Which of 10 crystals of space group C2/m has a shear modulus of 131 GPa, within 2 GPa? We calculate the shear modulus for one candidate at a time, with MACE-MPA-0 in MACE 0.3.16.

The table below shows the volume per atom for each candidate, taken from earlier calculations.

```
candidate   volume per atom (Å³)
Mg6ZnCdSe8                  21.1
NbMnGe4                     15.9
NiCu2Pt                     12.8
Mg3ZnCd2O6                  11.1
Co3Bi2Te2                   22.9
TiTa2Nb2N5                  10.7
HfTiN2                      10.8
LiPbIO                      27.0
Zr2HfWS8                    22.0
Fe3Pt2                      13.8
```

Earlier results for crystals of space group C2/m show that those with a larger volume per atom mostly have a lower shear modulus. We use this to guide the choice. Candidate one is Fe3Pt2. The calculation gives 56 GPa. Too low. HfTiN2 has a smaller volume per atom, 10.8 Å³. Its result is 132 GPa. This crystal meets the target. No further calculation is needed.